### Finding a target work function among films with (0001) faces

The task is to find a crystal with a work function of 4.50 eV, within 0.06 eV. There are 10 films with (0001) faces to choose from. We calculate them one by one with PBEsol in VASP 6.6.1. Below is the mean nearest-neighbour distance of each candidate, as found in earlier calculations.

```
candidate,crystal structure,film,mean nearest-neighbour distance (Å)
Ni3Sn(0001),P6_3/mmc,8.4 Å,2.511
MoSi2(0001),P6_222,6.6 Å,2.513
Sc(0001),hcp,5.1 Å,3.010
TiCoO3(0001),R-3,13.8 Å,1.887
Ta2Co9Mo(0001),R-3m,6.1 Å,2.461
Zn(0001),–,"7 Å, Zn at the surface",2.612
CrSi2(0001),P6_222,10.5 Å,2.388
Tb(0001),hcp,5.6 Å,3.308
Sc2Zn3Cd3(0001),–,"10 Å, Zn at the surface",2.810
Ti(0001),hcp,6.9 Å,2.757
```

Earlier results for films with (0001) faces show a pattern. Those with a larger mean nearest-neighbour distance mostly have a smaller work function. We use this to choose the next candidate. We begin with Ta2Co9Mo(0001) and obtain 5.05 eV. This lies above the target. So we move to a larger mean nearest-neighbour distance. Sc2Zn3Cd3(0001) has 2.810 Å and gives 3.91 eV. Linear estimate puts the mean nearest-neighbour distance at about 2.629 Å, so Zn(0001) (2.612 Å) is next. It gives 4.51 eV. It is within the tolerance, so the search ends with this crystal.